Which of these 17 films with (11-20) faces has an ionisation energy of 5.554 eV, within 0.080 eV? To find out, we calculate the ionisation energy candidate by candidate, with AM05 in SIESTA.

Earlier calculations provide the band gap of every candidate, which we collect here.

| candidate | crystal structure | film | band gap (eV) |
|---|---|---|---|
| Cd2SeS(11-20) | P3m1 | 8.4 Å | 1.907 |
| AlN(11-20) | wurtzite | 7.8 Å | 2.887 |
| RbLaO2(11-20) | R-3m | 5.6 Å | 1.967 |
| NaBiSeS(11-20) | R3m | 8.2 Å | 1.685 |
| GaIn2Sb3(11-20) | P3m1 | 6.8 Å | 0.255 |
| CdSiP2(11-20) | – | 8 Å, P at the surface | 0.494 |
| AlP(11-20) | wurtzite | 3.9 Å | 2.166 |
| Zn3Cd2S5(11-20) | R3m | 7.8 Å | 2.436 |
| Hg2TeS(11-20) | R3m | 8.8 Å | 0.987 |
| CsClO3(11-20) | R3m | 6.3 Å | 5.226 |
| SbAs(11-20) | R3m | 6.1 Å | 0.430 |
| TiHgN2(11-20) | P3m1 | 6.9 Å | 1.641 |
| ZnCd2SeS2(11-20) | P3m1 | 8.3 Å | 1.976 |
| HgCdTe2(11-20) | P3m1 | 4.6 Å | 2.277 |
| ZnHgS2(11-20) | R3m | 5.9 Å | 1.885 |
| Cd3Hg3Te2Se4(11-20) | – | 7 Å, Se at the surface | 0.975 |
| Cd3Hg3Te2S4(11-20) | – | 7 Å, S at the surface | 0.753 |

To choose among the candidates, we use a trend seen in earlier results for films with (11-20) faces: those with a larger band gap mostly show a higher ionisation energy.

The first candidate is TiHgN2(11-20), and its ionisation energy comes out as 4.146 eV. The result is below the target. We therefore choose a candidate with a larger band gap, namely Zn3Cd2S5(11-20) at 2.436 eV, and obtain 6.190 eV. The last two results give a linear estimate. The target should lie at a band gap of about 2.189 eV. Among those left, AlP(11-20) is closest at 2.166 eV. It yields 5.804 eV. Since the value is too high, the next candidate should have a smaller band gap. We take ZnHgS2(11-20), with 1.885 eV, which gives 5.605 eV. The result lies within the tolerance, which makes this the crystal sought. No further candidates need to be checked.